**Finding the share of Sn replaced by Ge at which Si5Sn3 (Pm) reaches a target formation energy**

We look for the share of Sn replaced by Ge that brings the formation energy of Si5Sn3 (Pm) to 0.070 eV/atom (tolerance 0.005 eV/atom), using PBE in VASP. Runs are possible only at 0, 33.3, 66.7 and 100 %.

The first try uses 33.3 % and yields 0.099 eV/atom. That is too high. One run does not show which way to go, so a second run follows at 100 %. It gives 0.020 eV/atom. A linear estimate places the target at about 58 %. Since 66.7 % is the nearest available setting, the next run uses it and gives 0.072 eV/atom. That is within the tolerance. The search ends after three runs.